A search among crystals that contain scandium for a given effective electron mass

Which of 13 crystals that contain scandium has an effective electron mass of 1.691 mₑ, within 0.060 mₑ? To find out, we calculate the effective electron mass for one candidate after another with PBEsol in SIESTA. These calculations start from structures that had already been relaxed with r2SCAN.

Below is the minimum direct gap of every candidate as obtained in earlier calculations.

| candidate | structure | minimum direct gap (eV) |
|---|---|---|
| Sc3AlB2N6 | Cm | 2.26 |
| ScBiO3 | R3m | 1.41 |
| K2ScBO4 | F-43m | 2.89 |
| Sc2In2BN5 | R3m | 1.33 |
| LaScSi2O7 | C2 | 4.77 |
| YSc4GaN6 | Cm | 0.36 |
| Y2ScAlO6 | P-6m2 | 3.06 |
| LuScTa2O8 | P2 | 4.02 |
| Sc2GaIn2N5 | R3m | 1.36 |
| La2ScAlO6 | C2/m | 3.98 |
| Sc2InN3 | P-3m1 | 1.43 |
| ScNbSi2O8 | I-4m2 | 2.98 |
| Sc2AlGaN4 | I-4 | 2.80 |

Since earlier results for crystals that contain scandium show that those with a larger minimum direct gap mostly have a larger effective electron mass, we let the minimum direct gap guide which candidate comes next.

The search begins with ScNbSi2O8, at 1.826 mₑ. That is too high, so a crystal with a smaller minimum direct gap is next: Sc2AlGaN4, whose minimum direct gap is 2.80 eV. It gives 1.719 mₑ. This crystal therefore fulfils the search, which ends after two runs.